The question is at which strain along [001] under uniaxial stress the density of states near the Fermi level of TiMo (Cmmm) reaches 1.289 states/eV per atom, within 0.020 states/eV per atom. Calculations with WC in ABINIT are used to answer it. Calculations are available only at -1.5, 0, +1.5 and +3 %.

The initial run is made at 0 % and gives 1.184 states/eV per atom.
This value is too low. One run does not show which way to move, so a second run is made at +3 %. It gives 1.334 states/eV per atom.
A linear estimate from the last two results points to about +2.1 %. The closest setting that can be used is +1.5 %. It yields 1.258 states/eV per atom.
The search ends without a setting inside the tolerance. The target of 1.289 states/eV per atom falls between the results for the adjacent settings +1.5 % and +3 %. The better of these is +1.5 %, which gives 1.258 states/eV per atom. Interpolating linearly between them gives roughly +2.1 %.